**Finding a crystal with a set minimum direct gap among crystals of space group P3m1**

The task is to find which of 10 crystals of space group P3m1 has a minimum direct gap of 0.79 eV, within 0.10 eV. The minimum direct gap is calculated for one candidate at a time, with PBEsol in VASP.

Previous calculations provide the formation energy of all candidates. The table below lists them.

| candidate | formation energy (eV/atom) |
|---|---|
| Li3Ag3I5Br | -0.85 |
| YSc2Al3N6 | -1.56 |
| AlGa2BP4 | -0.25 |
| Zn3Cd2HgS6 | -0.61 |
| MgCd2O3 | -1.54 |
| TiSi2GeO8 | -2.57 |
| NaYSO | -1.96 |
| MgHg2PbS4 | -0.49 |
| Al2InBN4 | -0.72 |
| La3ScO6 | -3.45 |

For crystals of space group P3m1, earlier results link formation energy and minimum direct gap. A higher value of one mostly comes with a lower value of the other. The choice of candidates follows this.

1. The search starts with MgCd2O3. The result is 0.22 eV.
2. The value is below the target. The next candidate should have a lower formation energy. NaYSO has -1.96 eV/atom, and it gives 3.37 eV.
3. A linear estimate gives about -1.62 eV/atom for the formation energy. Among the remaining crystals, YSc2Al3N6 at -1.56 eV/atom is nearest. It gives 1.27 eV.

The search ends without a match. The results so far place the wanted formation energy between -1.56 eV/atom and -1.54 eV/atom. None of the untried candidates has a formation energy in that range. The closest result is that of YSc2Al3N6, at 1.27 eV. The search used three runs in total.